# Which of the point defects in crystals that contain lithium meets the substitution energy requirement

We calculate the substitution energy of 8 point defects in crystals that contain lithium one by one with SevenNet-l3i5 in SevenNet until one lands within 0.10 eV of 0.94 eV.

The table below lists the change in volume per atom of each candidate from earlier calculations.

```
candidate	crystal structure	defect	change in volume (%)
LiCl	rock salt	Ag-doped, cell of 54 atoms	1.33
Li	R-3m	Au-doped, cell of 48 atoms	-2.04
NaLiN2O6	R-3	Cd-doped, cell of 40 atoms	1.95
Li2CdPb	Heusler	Hg-doped, cell of 32 atoms	0.29
Li2MnCoP2	P-4m2	Zn-doped, cell of 48 atoms	1.65
LiGaS2	P-3m1	P-doped, cell of 36 atoms	0.44
LiPd7	Fm-3m	Ga-doped, cell of 32 atoms	0.09
LiO	P6_3/mmc	N-doped, cell of 32 atoms	0.63
```

Among point defects in crystals that contain lithium, those with a larger change in volume per atom mostly have a higher substitution energy, according to earlier results. We use this to choose the next candidate.

The first candidate is Hg-doped Li2CdPb, with a substitution energy of -0.07 eV. Too low. The next choice is Ag-doped LiCl, with a larger change in volume per atom of 1.33 %, and it returns 3.02 eV. The linear estimate from the last two results points to a change in volume per atom near 0.63 %. We take N-doped LiO (0.63 %), the nearest of those left, and get 2.41 eV. Above target. Next comes P-doped LiGaS2, with a smaller change in volume per atom (0.44 %), and the result is 1.70 eV. After four runs, the search stops with no hit. The rule that guides it points to a change in volume per atom from 0.29 % to 0.44 %, and the remaining candidates all lie outside that window. P-doped LiGaS2 comes closest, with 1.70 eV.